This section describes how I searched for the strain along [010] under uniaxial stress at which the density of ZrHfTi2O8 (Pm) equals 6.38 g/cm³ within 0.01 g/cm³, with calculations at the PBEsol level in VASP. Only -1.5, 0, +1.5 and +3 % can be used as settings.

I started at +3 %, which gives 6.33 g/cm³. I found the value to be too low. As stretching a crystal usually lowers its density, the next setting to try was +1.5 %, and it gave 6.38 g/cm³. This is within the tolerance of the target, so I stopped the search here.